We look for the biaxial strain in the (11-20) plane at which AlInAs2 (P3m1) has a maximum zone-centre phonon frequency without LO shift of 358.3 cm⁻¹, within 1.0 cm⁻¹, using HSE06 in VASP 6.6.1. Only the settings -3, -2, -1 and 0 % are available for runs.

At 0 %, the first result is 351.5 cm⁻¹. Since the first run already used a setting at the edge of the range and gave too low a value, only one direction is left. The run with -2 % gives 364.9 cm⁻¹. From the last two runs, a linear estimate places the target at about -1.0 %. At -1 %, the nearest available setting, we obtain 358.3 cm⁻¹. The result lies within the tolerance, and the search is done after three runs.